MACE-MPA-0 calculations in MACE 0.3.16 are run on 13 crystals that contain zinc, one at a time, until one shows a mean nearest-neighbour distance of 1.99 Å within 0.03 Å.

Known values of mean atomic mass for all candidates:

| candidate | structure | mean atomic mass (u) |
|---|---|---|
| Ta3Zn | Pmm2 | 152 |
| Zn4SO3 | P-43m | 43 |
| ZnHgO2 | Cmmm | 74 |
| ZnPb3Se4 | Pm-3m | 125 |
| ZnO | zinc blende | 41 |
| Zn3Pt3Si2 | Pmmm | 105 |
| MgZn2Te3 | P3m1 | 90 |
| MgZn2Cd2Se5 | C2/m | 77 |
| Cu2ZnSnS4 | Pmn2_1 | 55 |
| MgZn8CuO10 | C222 | 39 |
| TiZn2Pt | Heusler | 93 |
| ZnAlPd | half-Heusler | 66 |
| Zn3BeTe4 | Cm | 89 |

Earlier results for crystals that contain zinc show that those with a higher mean atomic mass mostly have a larger mean nearest-neighbour distance. This guides the choice.

ZnPb3Se4 is calculated first and gives 3.03 Å.

This is too high, so the next candidate has a lower mean atomic mass: MgZn8CuO10, at 39 u. It gives 2.00 Å.

This is the crystal the search was looking for. It took two runs.